We want the shear strain between [010] and [100] at which the minimum direct gap of Cd4SiS6 (Cc) comes to 2.675 eV, give or take 0.004 eV. Calculations with HSE06+D3(BJ) in VASP should tell us. All structures used here come from an earlier relaxation with PBEsol. The choice is restricted to the settings we can actually run, which are 0, +1.8, +3.6 and +5.4 %.

Starting point: 0 %, which gives 2.686 eV. Too high at the very first setting, which was already at the edge of the range. So the search can only continue on one side, and +3.6 % is the next stop. It returns 2.644 eV. We now have the target bracketed by 0 % and +3.6 %. Next is +1.8 %, between them, giving 2.673 eV. Close enough to the target of 2.675 eV, so we are done after three runs. An interpolation between the runs gives about +1.52 % as the setting for exactly 2.675 eV.